This search covers 8 crystals of space group I4_1/amd. We seek a formation energy of −2.3942 eV/atom within 0.0700 eV/atom. Each candidate is calculated in turn with PBE in the unnamed plane-wave code.

Below, each candidate appears with its known mean atomic mass.

<table>
<tr><th>candidate</th><th>mean atomic mass (u)</th></tr>
<tr><td>CaFe2Se4</td><td>66.81</td></tr>
<tr><td>NdCuO2</td><td>59.95</td></tr>
<tr><td>CeSnO4</td><td>53.80</td></tr>
<tr><td>CaFe2S4</td><td>40.00</td></tr>
<tr><td>CaMnSe2</td><td>63.24</td></tr>
<tr><td>CaCrO4</td><td>26.01</td></tr>
<tr><td>CaMnO2</td><td>31.75</td></tr>
<tr><td>CaMnS2</td><td>39.78</td></tr>
</table>

In earlier results for crystals of space group I4_1/amd, a higher formation energy mostly comes with a higher mean atomic mass. Candidates are chosen with this in mind.

A first calculation, for CaMnSe2, gives −1.1643 eV/atom. This is too high, so a crystal with a lower mean atomic mass is next: CaMnS2, with 39.78 u. It gives −1.3095 eV/atom. Too high, so a crystal with a lower mean atomic mass is tried: CaCrO4, at 26.01 u, which gives −2.4052 eV/atom. This is the crystal sought. In total, three runs were made.